# Among point defects in crystals that contain barium, one crystal with the wanted defect formation energy

One at a time, 9 point defects in crystals that contain barium are examined with PBE in Quantum ESPRESSO to find a crystal whose defect formation energy comes to 2.469 eV, within 0.300 eV.

Each candidate's outward shift of the neighbours is known from earlier work of this kind and is shown in the following table.

```
candidate  crystal structure                                                                 defect  mean outward shift of neighbours (Å)
BaSr2P2O8               R-3m                                           Sr vacancy, cell of 25 atoms                                 0.056
Ba2ZrHfO6             P4/mmm                             O vacancy (next to 2 Zr), cell of 29 atoms                                 0.020
BaSrTi2O6               I4mm                                           Ba vacancy, cell of 39 atoms                                 0.027
BaHg               CsCl type                                           Hg vacancy, cell of 31 atoms                                 0.043
BaSnO3                  Cmmm  Ba vacancy, −1.2% biaxial strain in the (110) plane, cell of 29 atoms                                 0.108
BaTi2As2O             P4/mmm                                    Ti-on-As antisite, cell of 24 atoms                                −0.078
Ba2YNbO6               Fm-3m                                           Ba vacancy, cell of 29 atoms                                 0.085
BaHf2PbO6               Pmm2                                           Hf vacancy, cell of 29 atoms                                 0.123
BaAlGe                 P-6m2                                           Ge vacancy, cell of 23 atoms                                −0.124
```

Earlier results for point defects in crystals that contain barium show that those with a larger outward shift of the neighbours mostly also have a higher defect formation energy, and this guides the choice among the candidates.

For the Ba vacancy in BaSrTi2O6, the first crystal examined, the result is 8.367 eV.

Since the value is too high, the next candidate should have a smaller outward shift of the neighbours. The Ti-on-As antisite in BaTi2As2O, with −0.078 Å, gives 4.585 eV.

The last result lies above the target, which points to a crystal with a smaller outward shift of the neighbours. The Ge vacancy in BaAlGe, at −0.124 Å, produces 2.279 eV.

This crystal fulfils the requirement, and no further candidates need to be examined.